## Identifying a crystal of specified elastic constant C11 among crystals of four elements

The task is to identify which of 9 crystals of four elements has an elastic constant C11 of 270.36 GPa, within 9.00 GPa. The elastic constant C11 is calculated with MACE-MPA-0+D3(BJ) in MACE, one candidate at a time.

Earlier calculations provide the formation energy for every candidate, as given in the following table.

| candidate | formation energy (eV/atom) |
|---|---|
| ScAlBi2O6 (P-6m2) | -2.351 |
| BaLaGaO4 (I4mm) | -2.886 |
| GaIn3Te2S2 (P3m1) | -0.390 |
| CuAsPCl (P3m1) | -0.208 |
| MgSc2SnO6 (P-6m2) | -2.837 |
| ZrHfGe2O8 (I-4m2) | -2.776 |
| NbAu3Te3Se (R3m) | -0.194 |
| Sr2TiPbO6 (Fm-3m) | -2.614 |
| BiAsTe2S (R3m) | -0.176 |

Among crystals of four elements, a higher formation energy has in earlier results mostly gone with a lower elastic constant C11, and the selection is guided accordingly. Starting with BiAsTe2S, one obtains an elastic constant C11 of 63.04 GPa. As the result falls short of the target, the next candidate should have a lower formation energy. Sr2TiPbO6, at -2.614 eV/atom, is chosen and yields 267.62 GPa. This crystal therefore meets the target of 270.36 GPa, and the search concludes after two runs.